To locate the strain along [001] under uniaxial stress that brings the volume per atom of Ga3InO6 (Cm) to 11.88 Å³ (tolerance 0.01 Å³), we carried out a series of GFN1-xTB calculations with tblite. Calculations are available only at the following settings: 0, +0.8, +1.6 and +2.4 %.

An initial calculation at 0 % yields 11.85 Å³. Because stretching a crystal usually gives it more volume, a value that is too low indicates on which side the target lies. The next run was therefore made at +0.8 % and yielded 11.90 Å³. The search ends without a setting that meets the tolerance. The target of 11.88 Å³ falls between the results obtained at 0 % and +0.8 %, which are adjacent among the available settings. The nearest value, 11.90 Å³, belongs to +0.8 %. A straight line between the two results would reach the target at about +0.48 %.